**Finding a crystal with a required change in volume per atom among strontium-doped crystals**

Our question is which of 9 strontium-doped crystals has a change in volume per atom equal to −1.17 %, within a tolerance of 0.20 %. We answer it by calculating one candidate at a time, with PBEsol in the unnamed plane-wave code.

The following table gives the distance to the site's neighbours for every candidate. These values were obtained in earlier calculations.

```json
[
  {"candidate": "YTaO4", "crystal structure": "P2/c", "defect": "Sr-doped, cell of 24 atoms", "mean distance to neighbours (Å)": 2.4893},
  {"candidate": "BaAgBi", "crystal structure": "P6_3/mmc", "defect": "Sr-doped, cell of 24 atoms", "mean distance to neighbours (Å)": 3.5973},
  {"candidate": "YMgAg", "crystal structure": "P-62m", "defect": "Sr-doped, cell of 27 atoms", "mean distance to neighbours (Å)": 3.3259},
  {"candidate": "CaPd5", "crystal structure": "P6/mmm", "defect": "Sr-doped, cell of 36 atoms", "mean distance to neighbours (Å)": 3.3188},
  {"candidate": "KHg2", "crystal structure": "Imma", "defect": "Sr-doped, cell of 24 atoms", "mean distance to neighbours (Å)": 3.7311},
  {"candidate": "YP5", "crystal structure": "P2_1/m", "defect": "Sr-doped, cell of 36 atoms", "mean distance to neighbours (Å)": 3.0774},
  {"candidate": "CaCu2O3", "crystal structure": "Pmmn", "defect": "Sr-doped, cell of 48 atoms", "mean distance to neighbours (Å)": 2.5059},
  {"candidate": "InP", "crystal structure": "zinc blende", "defect": "Sr-doped, cell of 32 atoms", "mean distance to neighbours (Å)": 2.8503},
  {"candidate": "ZrO2", "crystal structure": "P2_1/c", "defect": "Sr-doped, cell of 24 atoms", "mean distance to neighbours (Å)": 2.4419}
]
```

For strontium-doped crystals, earlier results suggest a simple rule: where the distance to the site's neighbours is larger, the change in volume per atom is mostly smaller. We let this rule guide the search.

Our starting candidate is Sr-doped CaPd5, whose change in volume per atom is found to be 0.56 %. The result exceeds the target. Following the rule of thumb, we move to a larger distance to the site's neighbours and calculate Sr-doped KHg2, whose distance to the site's neighbours is 3.7311 Å. The result is −1.71 %. If we draw a straight line through the last two results, we expect the target near a distance to the site's neighbours of 3.6330 Å. The closest remaining crystal is Sr-doped BaAgBi (3.5973 Å), which yields −1.15 %. This crystal therefore meets the target of −1.17 %, and the search is complete. It took three runs.